This entry determines the pressure at which the volume per atom of MgSiO3 (Cm) reaches 9.19 Å³, within 0.04 Å³, using PBEsol calculations in VASP. Of all possible settings, only 0, 2.5, 5 and 10 GPa are covered by calculations.

A first calculation at 5 GPa returns 9.47 Å³.

It is known that pressure lowers the volume per atom. With the current value too high, the next run uses 10 GPa and yields 9.19 Å³.

With that, the result lies within the tolerance, and the search stops after two runs.